With PBEsol in VASP 6.6.1, 13 crystals that contain phosphorus are calculated one at a time until a Young's modulus within 6.00 GPa of 37.56 GPa is found.

For each candidate, the mean nearest-neighbour distance is already available from previous calculations, as follows.

| candidate | structure | mean nearest-neighbour distance (Å) |
|---|---|---|
| AlInSbP | P-4m2 | 2.541 |
| RbK3ZnP2 | R3m | 2.845 |
| Ba3SrLi4P4 | C2/m | 2.790 |
| AlGaBiP | Pmm2 | 2.491 |
| Al3Sb2P | P3m1 | 2.516 |
| AlInP2 | P3m1 | 2.412 |
| Na2Mg2SbP | P4mm | 2.805 |
| Al3In2As3P2 | Imm2 | 2.458 |
| B4SbP3 | Amm2 | 1.987 |
| LaRu2P2 | I4/mmm | 2.495 |
| NaSrP | P4/nmm | 2.795 |
| GaTlAsP | Pmm2 | 2.466 |
| KPb2PCl2 | P-6m2 | 2.992 |

Within crystals that contain phosphorus, the mean nearest-neighbour distance and the Young's modulus have so far tended to move in opposite directions, those with a larger mean nearest-neighbour distance mostly having a lower Young's modulus. This informs the selection. The search starts with Al3Sb2P, which gives 81.83 GPa. This is too high, so a crystal with a larger mean nearest-neighbour distance is taken next: Ba3SrLi4P4, with 2.790 Å. It gives 77.92 GPa. Above target. Next: KPb2PCl2, larger mean nearest-neighbour distance (2.992 Å). Result: 40.46 GPa. The crystal sought has thus been found, and the search is complete.